Question: at what thickness of a film with (010) faces does the mean nearest-neighbour distance of Ni2SiGe (P2_1/m) reach 2.295 Å, within 0.002 Å? I answered this with SevenNet-l3i5 calculations in SevenNet. There are no runs outside 5.1, 6.7, 8.4 and 10.1 Å, so intermediate settings cannot be checked.

I began at 8.4 Å and got 2.288 Å.

That is too low, and one run does not show which direction helps, so I ran 10.1 Å as well: 2.296 Å. The target was 2.295 Å, and this result is within the tolerance, which ends the search.